Our target is a density of 9.18 g/cm³ for NbRuN2 (P4/mmm), within 0.02 g/cm³. We vary the pressure and calculate each setting with PBE in VASP. Runs are available at 0, 3, 6, 9 and 12 GPa and at no other setting, so the answer must be one of these.

The first run, at 0 GPa, gives 8.86 g/cm³.

So far the result is too low. We know that pressure raises the density. This points us to 6 GPa, and the run there gives 9.02 g/cm³.

If we draw a straight line through the last two results, it hits the target near 12.0 GPa. At 12 GPa, the nearest setting, we obtain 9.18 g/cm³.

That value lies close enough to the target, 9.18 g/cm³, and we stop after three runs.